Picking one of the crystals that contain phosphorus by its minimum direct gap

Using PBE in VASP, the minimum direct gap of 13 crystals that contain phosphorus is calculated one at a time until one comes to 1.201 eV, within 0.060 eV.

The table below lists the formation energy for each candidate, taken from earlier calculations.

| candidate | structure | formation energy (eV/atom) |
|---|---|---|
| PClF4 | P4/nmm | -1.921 |
| KSn3P3 | Pnma | -0.215 |
| Na3PSe4 | I-43m | -0.757 |
| Ga4AsP3 | P3m1 | -0.385 |
| GaCuPCl | R3m | -0.426 |
| Al2Ga3As3P2 | Imm2 | -0.432 |
| NaCaIn3P4 | P-43m | -0.341 |
| BaNb2P2O11 | R-3m | -2.666 |
| Ga3In2P5 | Imm2 | -0.327 |
| ScInPN | P3m1 | -0.640 |
| CsPH2O4 | P2_1 | -1.860 |
| B3SbP2 | P3m1 | -0.005 |
| AlGa3P4 | P-43m | -0.473 |

For crystals that contain phosphorus, earlier results suggest that the formation energy and the minimum direct gap mostly move in opposite directions: a higher formation energy tends to mean a smaller minimum direct gap. I chose the candidates with this in mind. First came Ga3In2P5. Its minimum direct gap came out at 0.889 eV. The result lies below the target. The next candidate was AlGa3P4, with a lower formation energy of -0.473 eV/atom, and it gave 1.721 eV. Too high, so the search moved to a higher formation energy. The next candidate, NaCaIn3P4 with -0.341 eV/atom, gave 0.514 eV. The value is too low, so the next choice was Al2Ga3As3P2, whose formation energy is lower at -0.432 eV/atom. It came out at 1.230 eV. That matches the target of 1.201 eV within the tolerance, so this is the crystal I was looking for. It took four runs to find it.